# Search over biaxial strain in the (010) plane for a target band gap of Li5BrCl4 (Immm)

This section records a search for the biaxial strain in the (010) plane at which the band gap of Li5BrCl4 (Immm) equals 5.26 eV to within 0.01 eV. All runs used PBEsol in CP2K 2026.2. Calculations are possible at -1.2, 0, +1.2 and +2.4 % only, and at no other setting.

The first run, at 0 %, gives 5.33 eV. This is above the target. To learn which way to go, I made a second run at -1.2 % and obtained 5.40 eV.

Drawing a straight line through the last two points puts the target at about +1.2 %. At +1.2 %, the closest available setting, the result is 5.26 eV. With this result the search is finished, after three runs in total.